Screening crystals that contain tin for a wanted value of the effective hole mass

The effective hole mass is to be calculated with r2SCAN+rVV10 in the unnamed code, one crystal at a time, until one of 12 crystals that contain tin is found with a value of 1.378 mₑ, within 0.050 mₑ. The following values of minimum direct gap come from earlier calculations on the candidates.

```
candidate    structure  minimum direct gap (eV)
Ba4Zr5SnO15       Cmmm                    3.501
CaZnSn2O4         P4mm                    2.018
PtSnS4            C2/m                    1.550
ZnSnO2          P2_1/m                    1.734
HfSiSn2O8         Cmmm                    3.029
GeSnPb2F8         P4mm                    3.870
TiSnPb2O6         P4mm                    2.786
SrSn2PbO6        I-42m                    2.770
SnS2         CdI2 type                    2.216
Sc2SnTe4          R-3m                    0.829
HfGeSn2O8         Pmm2                    1.525
SnPBr             P3m1                    1.358
```

The choice of candidates is guided by a trend seen in earlier results for crystals that contain tin: where the minimum direct gap is larger, the effective hole mass is mostly larger as well. The first candidate is CaZnSn2O4, with an effective hole mass of 0.926 mₑ. Since the value is too low, the next crystal should have a larger minimum direct gap. The choice is SrSn2PbO6, at 2.770 eV, and it yields 1.363 mₑ. The result matches the target of 1.378 mₑ within the tolerance, and this crystal is the one sought. The search ends after two runs.